## Maximum zone-centre phonon frequency without LO shift of MgZnO2 (P4/mmm) and the strain along [100] under uniaxial stress required for a given value

The maximum zone-centre phonon frequency without LO shift of MgZnO2 (P4/mmm) is to be brought to 528.06 cm⁻¹, within 0.80 cm⁻¹, by adjusting the strain along [100] under uniaxial stress. Each run is an LDA calculation in VASP. Only the settings -1, 0, +1 and +2 % may be used for the runs.

The initial run is made at -1 % and gives 511.79 cm⁻¹. The search began at the end of the range. That first value was too low. So the remaining settings all lie on one side. Next comes +1 %, which gives 522.28 cm⁻¹. Drawing a straight line through the two latest results gives roughly +2.1 %. The run is made at +2 %, the nearest available, and returns 528.46 cm⁻¹. The result meets the target within the tolerance, and the search stops here, after three runs.